**The biaxial strain in the (110) plane at which TiCu (P4/nmm) reaches a target Drude plasma energy**

For TiCu (P4/nmm), we search for the biaxial strain in the (110) plane that gives a Drude plasma energy of 4.43 eV within 0.01 eV. The calculations use PBEsol in GPAW 26.7.0. Calculations are possible at -3.6, -2.4, -1.2 and 0 % and at no intermediate or further settings.

A first calculation at 0 % gives 4.40 eV. A first result below the target at the outermost setting leaves only one direction open. The search therefore turns to −2.4 % and finds 4.47 eV. From a linear estimate through the last two runs, the target lies at about −1.0 %. The closest setting we can use is −1.2 %, which gives 4.44 eV. The run at −1.2 % gives 4.44 eV, which meets the target of 4.43 eV. The search takes three runs.